## Searching crystals of four elements for a desired minimum direct gap

We searched 14 crystals of four elements for a minimum direct gap of 3.356 eV (within 0.100 eV). The minimum direct gap of each candidate was computed in turn with DD-PBE0 in VASP 6.6.1. We used structures that had previously been relaxed with r2SCAN. We start from the mean atomic mass, known in advance for all candidates:

| candidate | structure | mean atomic mass (u) |
|---|---|---|
| Al2Ga2SbP3 | Amm2 | 51.0 |
| Ba2HfTiO6 | Fm-3m | 59.7 |
| SrCaSn2O6 | P4/mmm | 46.1 |
| MgZnCd2O4 | Amm2 | 47.3 |
| AlInAsP | R3m | 61.9 |
| HfTiN2O | I4mm | 54.1 |
| ZrHfN2O | I4mm | 62.7 |
| Mg2GeSnS6 | R3 | 43.2 |
| Li4SiGeS6 | P1 | 26.7 |
| SrCaZr2O6 | P4/mmm | 40.6 |
| Mg2AlAuTe4 | I-42m | 97.9 |
| NaMg2AlTe4 | I-42m | 76.1 |
| MgZnCd2Te4 | Amm2 | 103.1 |
| Al2Ga2SbAs3 | Amm2 | 67.5 |

In earlier results for crystals of four elements, candidates with a higher mean atomic mass mostly had a smaller minimum direct gap, so we let the mean atomic mass steer the search.

The first candidate is Mg2AlAuTe4, with a minimum direct gap of 2.011 eV.

The result falls short of the target, which points to a lower mean atomic mass. We therefore take NaMg2AlTe4 (76.1 u) and obtain 3.366 eV.

This meets the target of 3.356 eV within the tolerance, so the search ends with this crystal.